Goal: a formation energy of -0.5063 eV/atom, within 0.0500 eV/atom, among 16 crystals that contain tellurium. Candidates are calculated singly with PBE in Quantum ESPRESSO.

Known values of the mean atomic mass for the candidates are listed here.

| candidate | mean atomic mass (u) |
|---|---|
| Mg5Te2SeS2 (I-4m2) | 52 |
| KScTeS (R3m) | 61 |
| In2CdTe2Se2 (Aem2) | 108 |
| Mg8Te3Se4S (P3m1) | 58 |
| Sb2Te2S (C2/m) | 106 |
| HgPbTe2 (P3m1) | 166 |
| Mg2BeHg2Te5 (R3m) | 110 |
| Pt2PbTeS2 (P-4m2) | 132 |
| Zn3TeSeS (Imm2) | 72 |
| CoPb2TeO6 (Fm-3m) | 70 |
| CuBiTeSe (Pmc2_1) | 120 |
| GeBiSbTe4 (C2/m) | 131 |
| Mg2Cd2TeSe3 (Cm) | 80 |
| Ge4Te3Se (R3m) | 94 |
| Zn3Cd3Te4Se2 (P3m1) | 100 |
| RbSrLaTeO6 (F-43m) | 54 |

Guide for the search: in earlier results for crystals that contain tellurium, a higher mean atomic mass mostly came with a higher formation energy. Starting with Pt2PbTeS2, the formation energy comes out as -0.2527 eV/atom. Above the target: the next choice is CuBiTeSe, with a lower mean atomic mass of 120 u, giving -0.1416 eV/atom. The rule of thumb fails for CuBiTeSe, whose result moved away from the target. The mean atomic mass is therefore not the only thing that counts. A crystal with a lower mean atomic mass is required because the result lies above the target. Zn3Cd3Te4Se2, with a mean atomic mass of 100 u, is calculated next and gives -0.4844 eV/atom. This is the crystal sought. It was found after three runs.